To identify which of 10 crystals of space group Cm that contain carbon reaches a formation energy of -0.3211 eV/atom, within 0.0700 eV/atom, the candidates are calculated in turn with PBEsol in SIESTA.

The volume per atom of each candidate is known from earlier calculations and is listed below.

| candidate | volume per atom (Å³) |
|---|---|
| Ta2W3CN4 | 10.4 |
| Ta2Nb3CN4 | 10.8 |
| Si5GeSnC3 | 14.8 |
| TaNbC2 | 11.0 |
| Si3Sn2C3 | 15.4 |
| Si2GeC | 15.0 |
| HfNb5C5 | 12.2 |
| Ta4Nb4P3C5 | 13.1 |
| Ti3Ta2CN4 | 10.2 |
| TaSi3Ge3C | 18.7 |

Earlier results for crystals of space group Cm that contain carbon show that a larger volume per atom mostly goes with a higher formation energy. This is used to guide the choice.

As the first candidate, Ta2Nb3CN4 is calculated, and its formation energy comes out as -1.3340 eV/atom. As the value is too low, Si5GeSnC3 is calculated next, its volume per atom being larger at 14.8 Å³. The result is 0.2512 eV/atom. From a linear estimate through the last two results, the target corresponds to a volume per atom of about 13.4 Å³. The closest remaining candidate is Ta4Nb4P3C5, with 13.1 Å³, which yields -0.3568 eV/atom. The target value of -0.3211 eV/atom is reached with this crystal, after three runs in total.